This section searches 9 films with (11-20) faces that contain sulfur for one with an ionisation energy of 5.5 eV. A deviation of 0.1 eV is allowed. Each candidate is calculated separately with PBEsol in GPAW 26.7.0. Earlier calculations give the band gap for every candidate. We collect them in the following table.

| candidate | crystal structure | film | band gap (eV) |
|---|---|---|---|
| CdHg2S3(11-20) | P3m1 | 8.3 Å | 1.000 |
| CdHgS2(11-20) | – | 8 Å, S at the surface | 1.368 |
| AlTlSeS(11-20) | R3m | 3.7 Å | 1.707 |
| Zn2SeS(11-20) | R3m | 7.8 Å | 2.173 |
| Mg2ZnS3(11-20) | P-3m1 | 7.3 Å | 1.606 |
| MgZnS2(11-20) | R3m | 3.9 Å | 3.147 |
| InAgS2(11-20) | P3m1 | 6.1 Å | 0.850 |
| B2CS(11-20) | R3m | 8.7 Å | 0.533 |
| Pb2SeS(11-20) | P3m1 | 10.4 Å | 0.353 |

Earlier results for films with (11-20) faces that contain sulfur show a trend. Those with a larger band gap mostly have a higher ionisation energy. We use this to guide the choice. I started with CdHgS2(11-20). The calculation gives 5.9 eV. Since the value is too high, the search moves to a smaller band gap. The next candidate is InAgS2(11-20), with 0.850 eV. It gives 5.5 eV. This crystal meets the target. No further candidates need to be checked.